### Finding the strain along [111] under uniaxial stress that gives Ni3S4 (Fd-3m) a chosen density

Using r2SCAN in the unnamed plane-wave code, we look for the strain along [111] under uniaxial stress that brings the density of Ni3S4 (Fd-3m) to 4.823 g/cm³, within 0.004 g/cm³. You may choose only among -1.5, 0, +1.5 and +3 %, since no other settings can be run.

The search begins with a run at 0 %, which gives 4.880 g/cm³. We know that stretching a crystal usually lowers its density. With the current value too high, this points to +3 % as the next setting, which gives 4.826 g/cm³. With this result close enough to 4.823 g/cm³, the search ends after two runs.